## Searching crystals of two elements for a wanted longitudinal speed of sound

Using PBE in VASP, candidates among 11 crystals of two elements are calculated one by one until one has a longitudinal speed of sound within 0.100 km/s of 6.617 km/s.

From earlier calculations, the candidates have the mean nearest-neighbour distances shown in the table.

| candidate | structure | mean nearest-neighbour distance (Å) |
|---|---|---|
| WO3 | P6/mmm | 1.9187 |
| LiMg | CsCl type | 2.9693 |
| ZrH2 | I4/mmm | 2.0846 |
| SnC3 | P-4m2 | 1.8106 |
| SrTe | rock salt | 3.3627 |
| TaMo3 | Fm-3m | 2.7673 |
| Co3Cu | Cu3Au type | 2.5102 |
| TaCd3 | Cu3Au type | 3.0399 |
| AgPt | P4/mmm | 2.7941 |
| LiCl | rock salt | 2.5718 |
| AgPb3 | Cu3Au type | 3.4271 |

To choose the next candidate, use the trend seen earlier for crystals of two elements: those with a larger mean nearest-neighbour distance mostly have a lower longitudinal speed of sound.

The first candidate is AgPb3, with a longitudinal speed of sound of 2.328 km/s.

The result lies below the target, so WO3, whose mean nearest-neighbour distance is smaller at 1.9187 Å, is tried. It gives 7.229 km/s.

Next comes ZrH2, whose mean nearest-neighbour distance of 2.0846 Å is nearest to 2.1071 Å, where a straight line through the last two results reaches the target. It gives 5.538 km/s.

Answer: none of the remaining candidates. To reach the target of 6.617 km/s, the wanted crystal would need a mean nearest-neighbour distance from 1.9187 Å to 2.0846 Å, judging by the results so far and the rule used in the search. No untried candidate lies in that range. The nearest result came from WO3, at 7.229 km/s.